### Progress report: thickness of a film with (11-20) faces and the minimum direct gap of GaAlAs2 (P3m1)

The question for GaAlAs2 (P3m1) is at which thickness of a film with (11-20) faces its minimum direct gap reaches 1.740 eV, within 0.030 eV. I am answering it with PBE+D3(BJ) calculations in SIESTA 5.4.2. The crystal structures used here had already been relaxed with PBEsol before I ran these calculations. I can only run calculations at the following settings: 4, 8, 12 and 16 Å.

At 12 Å I get 1.500 eV. This is too low. One run does not tell me which direction to go, so I made a second run at 16 Å, which gives 1.341 eV. The last step went the wrong way. The next run, at 4 Å on the opposite side, gives 1.989 eV. The runs at 4 Å and 12 Å lie on either side of the target. At 8 Å, between the two, I get 1.742 eV. This meets the target within the tolerance, so I concluded the search after four runs.